**Screening crystals that contain arsenic for a wanted minimum direct gap**

Goal: among 14 crystals that contain arsenic, find one whose minimum direct gap is 0.456 eV, allowing 0.060 eV either way. We run PBE in GPAW 26.7.0 for one candidate at a time. We relaxed the structures with r2SCAN first and then ran the calculations on them. Known mean atomic mass of the candidates:

```
candidate,mean atomic mass (u)
Al4SbAs2P (I-4),51.31
Ga2AsP (Cm),61.34
NaAs3H2O9 (P-1),26.25
Au3AsS3 (R3m),108.86
SiGeAs2O (P2_1),53.31
B3Sb2As (I-4m2),58.48
Cs4As3Cl3 (Cm),86.28
Al2GaAs3 (P3m1),58.08
AlGaBAs3 (P3m1),55.38
AlAs (zinc blende),50.95
AlGa2AsP2 (P3m1),50.55
Al4Sb3As (Amm2),68.52
Al2GaSb2As (Imm2),73.69
Tl3AsS3 (R3m),112.03
```

Earlier results for crystals that contain arsenic show that those with a higher mean atomic mass mostly have a smaller minimum direct gap. We use that to pick the next candidate.

The first candidate, Al2GaSb2As, gives 0.571 eV.

Too high, so the next candidate should have a higher mean atomic mass. We take Cs4As3Cl3 (86.28 u) and get 0.455 eV.

This crystal meets the target of 0.456 eV within the tolerance, and the search ends.